# Finding the biaxial strain in the (0001) plane that gives NbVC2 (P-6m2) a chosen volume per atom

We want to find the biaxial strain in the (0001) plane at which NbVC2 (P-6m2) has a volume per atom of 9.93 Å³, with a tolerance of 0.02 Å³. To do this, we run revPBE calculations in GPAW at several settings. Runs were not possible at arbitrary settings. We could use -3, -2, -1 and 0 % and no others.

Our first calculation is at 0 %. The result is 10.26 Å³. The result so far is too high. Since stretching a crystal usually gives it more volume, the next setting should lie on the side that corrects this, so we ran -1 %, which gave 10.15 Å³. From a linear estimate based on the last two runs, about -3.0 % should reach the target. The closest setting available is -3 %, giving 9.92 Å³. This result meets the target within the tolerance, so we stopped the search at this point.